The question is at which share of Se replaced by S the mean nearest-neighbour distance of GeSnSe4 (single layer) reaches 2.5430 Å, within 0.0050 Å, and PET-OMat-S calculations in UPET are used to find it. Runs are only possible at 0, 37.5, 50, 87.5 and 100 %, so the answer has to come from one of those settings.

Starting at 100 %, the calculation yields 2.4724 Å. The first run used the setting at the very end of the range, and its result was too low, so the search continued with the settings on the only side left, beginning with 87.5 %. It gave 2.4846 Å.

From a straight line through the last two runs, the target should be met at around 28 %. The closest setting is 37.5 %, and it gives 2.5428 Å. That meets the target within the tolerance, so we can stop here.